Among 12 crystals of space group Immm, we look for a crystal whose maximum atomic spin moment equals 3.75 μB within 0.10 μB. Each candidate is calculated in turn with PBE in SIESTA. The structures come from a prior relaxation with PBEsol.

The following table gives the density of states near the Fermi level of each candidate as obtained in earlier calculations.

```
candidate  DOS within 0.2 eV of the Fermi level (states/eV per atom)
Ni2Pd                                                            1.6
Mn2CoO3                                                          0.6
AlCo2Rh                                                          1.0
CoMo3                                                            1.0
Nb2CrCN2                                                         0.5
AlCo2Ir                                                          1.0
Zr2VN3                                                           0.4
Ni2Pt                                                            1.5
CrGaF5                                                           0.2
Ni2Au                                                            1.6
Co2Pd                                                            1.1
CrGa4                                                            0.4
```

For crystals of space group Immm, earlier results link a higher density of states near the Fermi level to a smaller maximum atomic spin moment in most cases, which directs the search.

For Nb2CrCN2, the first candidate, we obtain a maximum atomic spin moment of 2.25 μB.

This is too low, so we turn to a crystal with a lower density of states near the Fermi level: CrGaF5, with 0.2 states/eV per atom, gives 3.71 μB.

This crystal meets the requirement, and no further candidates need checking.